Runs with PBEsol in GPAW 26.7.0 were carried out on LaLuO3 (P3m1) to find the strain along [11-20] under uniaxial stress that gives a uniaxial stress of 0.21 GPa, within 0.04 GPa. Calculations can be carried out only at the following settings: -1.5, -0.75, +0.75 and +1.5 %.

A first run was made at +1.5 %, giving 0.50 GPa. The value obtained so far is too high. Since more stretching needs more tensile stress, the next run is made with −0.75 %, which gives −0.13 GPa. A linear estimate from the last two runs places the target near +0.46 %. The closest available setting is +0.75 %, where 0.20 GPa was obtained. This agrees with the target of 0.21 GPa within the tolerance. The search is therefore completed, after three runs.